### Tuning the uniaxial stress of As2H2C9S2Cl2 (P-1) by strain along [001] under uniaxial stress

For As2H2C9S2Cl2 (P-1) we search for the strain along [001] under uniaxial stress that gives a uniaxial stress of -0.671 GPa within 0.080 GPa. Each run is an rVV10 calculation in the unnamed plane-wave code. Calculations can be done at -3, -1.5, +1.5 and +3 %, and at no other setting.

We start at +1.5 % and get 0.427 GPa.

Our last value was too high, and since more stretching needs more tensile stress, we know where to look next. The run at -3 % gives -0.727 GPa.

That meets the target of -0.671 GPa within the tolerance, so no further runs are needed.